Searching crystals of space group F-43m for a target band gap

We search 14 crystals of space group F-43m for a band gap of 2.0 eV, within 0.2 eV, calculating one candidate at a time with HSE06@PBE in GPAW. The geometries come from an earlier relaxation with PBE. The candidates and their known mean atomic masses are as follows.

```
candidate	mean atomic mass (u)
Cd2SeS	84.0
BaNaHfBiO6	64.4
MoSBr	69.3
HfGe5N8	46.7
BaCaLaAsO6	48.7
BaCaYNbO6	45.5
K2ZrZnSe4	68.8
SrYTaZnO6	51.9
Mg4SiSnO8	26.6
TlClO4	50.6
CsKTl2F6	69.5
GaInN2	53.1
CsRbGeF6	45.0
KSrLaTeO6	48.9
```

Previous work on crystals of space group F-43m shows that their mean atomic masses and band gaps mostly move in opposite directions, which guides the selection. The calculation for BaCaYNbO6, the first candidate, gives 4.9 eV. Since the value exceeds the target, K2ZrZnSe4 follows, with a higher mean atomic mass of 68.8 u. It yields 2.0 eV. With a value this close to the target of 2.0 eV, this crystal is the answer, found after two runs.